This search uses PBE in VASP to find the pressure at which Co4SnP (P-6m2) reaches a lattice parameter a of 3.9718 Å within 0.0040 Å. The available settings are 0, 4, 8 and 16 GPa. Any answer therefore has to be one of these values.

To start, we try 0 GPa, which gives 4.0607 Å. The result so far is too high. Since pressure usually shortens the lattice parameters, the next setting should lie on the side that corrects this, so we ran 4 GPa, which gave 4.0349 Å. The last two runs define a straight line, and it meets the target at about 13.8 GPa. Since 16 GPa is the nearest setting we can use, we run there and find 3.9715 Å. The value is within the tolerance, which completes the search after three runs.